We look for the strain along [11-20] under uniaxial stress at which the density of HfOs2 (P6_3/mmc) reaches 18.35 g/cm³, within 0.01 g/cm³, and answer this with MACE-MPA-0 calculations in MACE. At present the workflow accepts just the settings -0.75, 0, +0.75 and +1.5 %.

We begin with a run at 0 %, which gives 18.43 g/cm³.

The current value is too high, and stretching a crystal usually lowers its density. The next run therefore uses +0.75 % and returns 18.39 g/cm³.

By a linear estimate, the target lies at about +1.50 %. The run at +1.5 %, the nearest available setting, gives 18.35 g/cm³.

The result matches 18.35 g/cm³ within the tolerance, and the search stops after three runs.